One at a time, 13 crystals of three elements are examined with PET-MAD-S 1.6 in UPET to find a crystal whose shear modulus comes to 108.59 GPa, within 5.00 GPa. Each candidate's volume per atom is known from earlier work of this kind and is shown in the following table.

| candidate | volume per atom (Å³) |
|---|---|
| Ca2ClF3 (R3m) | 16.774 |
| Ge5Sn4C (R3m) | 25.665 |
| Zr3Hf5Si8 (Pm) | 17.215 |
| Cs2SnI6 (Fm-3m) | 44.926 |
| AgAuPt2 (P2/m) | 16.189 |
| TiMoSe4 (Imma) | 21.176 |
| Ti4C3N (Pm-3m) | 10.050 |
| Li2AlAg (Heusler) | 15.317 |
| TiSi4C5 (I-4m2) | 10.880 |
| Hf3Ti3Si4 (Amm2) | 16.596 |
| HfTaC2 (Pm) | 11.720 |
| HfMoC (P31m) | 14.075 |
| InRh2Ge3 (Fmm2) | 16.662 |

In crystals of three elements, as earlier calculations show, a larger volume per atom mostly coincides with a lower shear modulus. The search takes this tendency as its guide.

1. Calculated first, AgAuPt2 has a shear modulus of 46.06 GPa.
2. Since the value is too low, the next candidate should have a smaller volume per atom. TiSi4C5, with 10.880 Å³, gives 121.78 GPa.
3. Linear estimation gives a volume per atom of about 11.805 Å³ for the target. Among the candidates left, HfTaC2 lies nearest at 11.720 Å³, and its result is 154.72 GPa.
4. Contrary to expectation, HfTaC2 lies further from the target. The volume per atom alone does not decide the outcome, and the search goes on. Since the value is too high, the next candidate should have a larger volume per atom. Li2AlAg, with 15.317 Å³, gives 17.67 GPa.
5. The target should lie near a volume per atom of 12.931 Å³, by a straight line through the last two results. HfMoC has 14.075 Å³, the nearest value left. The calculation gives 111.50 GPa.

HfMoC, with 111.50 GPa, is the crystal sought, found after five runs.